# The biaxial strain in the (010) plane at which Ga3InSb2As2 (Amm2) reaches a given volume per atom

To find the biaxial strain in the (010) plane at which Ga3InSb2As2 (Amm2) has a volume per atom of 30.2 Å³ (within 0.1 Å³), calculations were run with PBE using VASP 6.6.1. The data set contains runs for 0, +1.5, +3 and +4.5 %, and for no other settings.

The search starts at 0 %, where the result is 28.3 Å³. At this point the value is too low. The search continues on the side given by the fact that stretching a crystal usually gives it more volume, which leads to +3 % and a result of 29.6 Å³. The last two runs define a straight line that meets the target at about +4.4 %. The nearest setting available is +4.5 %, where the calculation gives 30.2 Å³. The result is within the tolerance, so the search stops here.